The aim is to find the biaxial strain in the (0001) plane at which SiSnC2 (P3m1) has a strain normal to the plane of -0.354 % to within 0.040 %, using PBE in GPAW. Calculations can only be run at the following settings: -1.6, -0.8, +0.8 and +1.6 %.

The run at +0.8 % comes out at -0.226 %.

Because a crystal that is stretched in a plane usually gets thinner across it, a result that is too high calls for a move towards +1.6 %. That run gives -0.447 %.

No available setting hits -0.354 % closely enough. It sits between the values for the neighbouring settings +0.8 % and +1.6 %, with +1.6 % the closer at -0.447 %. A linear estimate between the two reaches the target at about +1.26 %.